### Selecting from films that contain zirconium by work function

We have 13 films that contain zirconium and want one with a work function of 4.3 eV, allowing 0.1 eV. Calculations with r2SCAN in VASP are made for one candidate at a time. Earlier calculations give the following values of mean nearest-neighbour distance for the candidates.

```
candidate,crystal structure,film,mean nearest-neighbour distance (Å)
ZrAu2(110),I4/mmm,5.0 Å,2.8560
ZrHf5N6(100),C2/m,20.3 Å,2.2143
Zr2CN(11-20),R-3m,9.8 Å,2.2260
Zr2Cu(110),I4/mmm,4.5 Å,2.6190
ZrTi4N5(001),Immm,7.6 Å,2.0245
ZrTiSi3Ge(100),C2,6.5 Å,2.5340
ZrTiN2(11-20),P-6m2,6.1 Å,2.0390
SrZrO2(11-20),R3m,3.6 Å,2.1857
ZrOs2(10-10),P6_3/mmc,13.4 Å,2.6506
Zr2NbCN2(010),Imm2,4.5 Å,2.1782
ZrHf2CN(11-20),R3m,9.7 Å,2.1523
ZrSiSe(100),P4/nmm,9.0 Å,2.6503
ZrHf3N4(010),C2/m,8.0 Å,2.1587
```

A useful guide comes from earlier results for films that contain zirconium. Those with a larger mean nearest-neighbour distance mostly have a larger work function, so we pick candidates with this in mind.

1. The search opens with Zr2NbCN2(010). Its work function is 2.6 eV.
2. Too low, then, and so the next candidate should have a larger mean nearest-neighbour distance. We take ZrAu2(110) (2.8560 Å) and find 4.3 eV.

That is close enough to the target of 4.3 eV, so this crystal is our answer.